Using PET-MAD-S 1.6 in UPET 0.3.1, we calculate the lattice parameter c of GaSb3As4 (P3m1) at several values of the pressure until it reaches 11.492 Å, within 0.020 Å. Calculations are available only at 0, 1, 2 and 3 GPa, so the answer has to be chosen from among these settings.

We begin at 0 GPa and obtain 11.918 Å.

We know that pressure usually shortens the lattice parameters. With the value so far too high, this tells us to continue with 1 GPa, and that run yields 11.766 Å.

Drawing a straight line through the last two results, we expect the target near 2.8 GPa. We therefore run at 3 GPa, the closest available setting, and obtain 11.486 Å.

Since this lies within the tolerance of the target value, we stop here, having made three runs in total.